# Selecting from crystals of space group I4/mmm by target band gap

Calculations with G0W0@PBEsol in VASP 6.6.1 are run on one candidate at a time to find which of 12 crystals of space group I4/mmm has a band gap of 0.8 eV, within 0.2 eV. The crystal structures had been relaxed beforehand with PBEsol.

The table gives the known mean atomic mass for every candidate.

| candidate | mean atomic mass (u) |
|---|---|
| Sc2GaN3 | 34 |
| Zr2HfO6 | 51 |
| Ca2ZnAs2 | 59 |
| BaO2 | 56 |
| Sr2TiO4 | 41 |
| SrCa2F6 | 31 |
| TiPb2O4 | 75 |
| HfSn2O6 | 57 |
| K2MgH4 | 15 |
| Ba2ZrO4 | 61 |
| Al2Os | 81 |
| Zr2N2O | 45 |

The choice is guided by earlier results for crystals of space group I4/mmm: where the mean atomic mass is higher, the band gap is mostly smaller. First comes Sc2GaN3. Its band gap is 1.5 eV. Above target. Next is Sr2TiO4, whose mean atomic mass is higher, at 41 u. It returns 4.0 eV. The result for Sr2TiO4 moved away from the target, against the rule of thumb, so the mean atomic mass is not all that counts. The search continues. As the value is above the target, Ca2ZnAs2 is chosen next for its higher mean atomic mass of 59 u. It yields 0.8 eV. Close enough to 0.8 eV, so this crystal is the one looked for.